This search covers 8 crystals with the cubic perovskite structure. The target Young's modulus is 66 GPa, within 7 GPa. Candidates are calculated one after the other with PBE+U in SIESTA 5.4.2.

For each candidate, earlier calculations provide the mean nearest-neighbour distance. These values are listed below.

```
candidate  mean nearest-neighbour distance (Å)
MgTiO3                                  2.0912
CsCaF3                                  2.4623
CsCdF3                                  2.4449
PbTiO3                                  2.1574
SrTiO3                                  2.1473
CsMnF3                                  2.3658
CsMgF3                                  2.2952
SrHfO3                                  2.2443
```

Guide for the search: in earlier results for crystals with the cubic perovskite structure, the Young's modulus is mostly lower where the mean nearest-neighbour distance is larger.

1. PbTiO3 is calculated first. The Young's modulus is 245 GPa.
2. Too high. So the next candidate has a larger mean nearest-neighbour distance. This is CsCdF3, at 2.4449 Å. Result: 76 GPa.
3. A linear estimate places the target near a mean nearest-neighbour distance of 2.4619 Å. The next candidate is CsCaF3 (2.4623 Å), the closest of those remaining, with a result of 69 GPa.

It meets the target of 66 GPa within the tolerance. The search stops after three runs.